Finding the thickness of a hydrogen-capped film with (110) faces that gives SiGe (zinc blende) a desired band gap

To find out which thickness of a hydrogen-capped film with (110) faces gives SiGe (zinc blende) a band gap of 1.231 eV, within 0.050 eV, we carry out a series of PBE calculations in Quantum ESPRESSO. These calculations start from structures previously relaxed with PBEsol. Calculations are available only at the following settings: 3.9, 5.9, 7.8 and 9.8 Å.

The first run, at 5.9 Å, gives 1.534 eV.

Being above the target, this result calls for a second run to find the trend. At 7.8 Å we obtain 1.245 eV. This is within the tolerance, so the search ends here after two runs.